For ReWO6 (P4/mmm), the volume per atom depends on the pressure. The aim is a volume per atom of 13.224 Å³, within 0.020 Å³. We calculate it with vdW-DF-cx in SIESTA. Only the settings 0, 3, 6 and 9 GPa can be computed. Values between them are not available.

We begin at 9 GPa. The result is 13.094 Å³. So far the result is too low. It is known that pressure lowers the volume per atom. The search therefore moves to 6 GPa. The value there is 13.232 Å³. This is within the tolerance. No further run is needed. An interpolation between the runs places the exact value of 13.224 Å³ at about 6.17 GPa.